The question now is at which pressure the volume per atom of HfTiSnPbO6 (F-43m) reaches 12.532 Å³, to within 0.030 Å³. I answer it with PBEsol calculations in GPAW 26.7.0. Keep in mind that the only settings I am able to compute are 0, 3, 6 and 9 GPa.

Starting at 0 GPa, I find 12.922 Å³.
Since the value is too high and pressure lowers the volume per atom, I shift to 6 GPa. The result there is 12.538 Å³.
This is close enough to the target of 12.532 Å³, and the search ends after two runs.